Selecting a crystal with a set ionisation energy from sheets that contain bismuth

Which of 10 sheets that contain bismuth has an ionisation energy of 5.260 eV, within 0.060 eV? Candidates are calculated one at a time with PBE+D3(BJ) in GPAW.

Earlier calculations give the band gap of each candidate:

```
candidate	form	band gap (eV)
Bi2TeSe2	parallel, Se over Se	0.905
Bi4AsTe4Cl	single layer	0.279
Al2Cu2Bi2S3Cl8	single layer	1.375
BiSbTeSe2	parallel, Se over Se	0.736
LiBiCl4	3 layers	2.827
BiSb3Te4Se2	2 layers	0.404
BiI3	3 layers	2.409
Bi2Te3	3 layers	0.452
Bi4Te3Se3	2 layers	0.523
BiSbTe3	turned 180°, Te over a deeper Te	0.514
```

Earlier results for sheets that contain bismuth indicate that those with a larger band gap mostly have a higher ionisation energy, and the search uses this.

1. The first candidate is BiSb3Te4Se2, with an ionisation energy of 4.842 eV.
2. The result lies below the target, so the search moves to a larger band gap. Bi2TeSe2, at 0.905 eV, gives 5.620 eV.
3. The last two results give a linear estimate of about 0.673 eV for the band gap, so BiSbTeSe2, at 0.736 eV, is next. It gives 5.409 eV.
4. From a straight line through the last two runs, the target lies near a band gap of 0.617 eV. Bi4Te3Se3 (0.523 eV) is nearest among the rest and gives 5.226 eV.

The crystal therefore meets the target 5.260 eV, which completes the search.